**A chosen change in volume per atom sought among point defects in crystals that contain cadmium**

For 10 point defects in crystals that contain cadmium, the aim was to find one with a change in volume per atom of -1.63 %, within 0.10 %. The change in volume per atom was obtained one candidate at a time, with WC in SIESTA. The distance to the site's neighbours of each candidate is known from earlier calculations and is listed below.

| candidate | crystal structure | defect | mean distance to neighbours (Å) |
|---|---|---|---|
| CdO | rock salt | 12.5% As | 2.541 |
| Li6Tl5Cd | P3m1 | 16.7% Al | 2.999 |
| Zn4CdS5 | I-4m2 | 12.5% Li | 2.362 |
| CdTe | wurtzite | 5.56% Al | 2.705 |
| Cd5Te4S | R3m | As-doped, cell of 30 atoms | 2.570 |
| ZnCd2HgSe3S | Pm | As-doped, cell of 32 atoms | 2.519 |
| SrCdF4 | R-3m | Sc-doped, cell of 24 atoms | 2.170 |
| ZnCd4Se5 | I-4m2 | 10% P | 2.503 |
| Cd2HgTe3 | P3m1 | 12.5% Ga | 2.770 |
| Zn2CdS3 | P3m1 | Al-doped, cell of 24 atoms | 2.305 |

In the search, use was made of earlier results for point defects in crystals that contain cadmium, which show that a larger change in volume per atom is mostly found together with a larger distance to the site's neighbours.

The first candidate taken was CdTe with 5.56% Al, and its change in volume per atom came out as 0.23 %. To bring the result down, As-doped Cd5Te4S was taken next, as its distance to the site's neighbours of 2.570 Å is smaller. It gave -1.58 %. A value of -1.58 % was obtained for As-doped Cd5Te4S, which meets the target of -1.63 %. Two runs were needed in all.